# Selecting among crystals of space group I4/mmm a crystal with a prescribed mean nearest-neighbour distance

From 13 crystals of space group I4/mmm, a crystal is to be identified whose mean nearest-neighbour distance is 2.1473 Å, within 0.0300 Å. The mean nearest-neighbour distance is obtained one candidate at a time from PBE calculations in VASP 6.6.1.

The table below lists the mean atomic mass of each candidate, which is already known.

| candidate | mean atomic mass (u) |
|---|---|
| KNi2Se2 | 63 |
| Dy2TeO2 | 97 |
| Sr2MoO4 | 48 |
| NdFe2Sb2 | 100 |
| MnAl4Pt | 60 |
| LaAl2Ga2 | 66 |
| LuNi2Si2 | 70 |
| LiCuO | 29 |
| Fe2NiPt | 91 |
| Ru | 101 |
| RbKLa2Sn4O12 | 53 |
| Ca2BeN2 | 23 |
| Na2NiO2 | 27 |

Among crystals of space group I4/mmm, a higher mean atomic mass has in earlier results mostly gone with a larger mean nearest-neighbour distance, and the search is guided accordingly.

Starting with Dy2TeO2, the calculated mean nearest-neighbour distance is 2.5019 Å.

The result lies above the target. The next choice is therefore LaAl2Ga2, whose mean atomic mass of 66 u is lower. Its result is 2.7355 Å.

For LaAl2Ga2, the result moved in the wrong direction, which shows that the mean atomic mass is not the sole guide. The search is continued. As the value exceeds the target, the next candidate should have a lower mean atomic mass. This is Ca2BeN2, at 23 u, which gives 1.8981 Å.

The last two results suggest, by a linear estimate, a mean atomic mass of about 36 u. LiCuO is closest among those left, at 29 u. It yields 1.8985 Å.

As the value falls short of the target, the next candidate should have a higher mean atomic mass. This is RbKLa2Sn4O12, at 53 u, which gives 2.2151 Å.

The last two results, joined by a straight line, point to a mean atomic mass of about 48 u. The nearest candidate left is Sr2MoO4 (48 u), which gives 2.1463 Å.

The result matches the target of 2.1473 Å within the tolerance, so this crystal is the one looked for, found after six runs.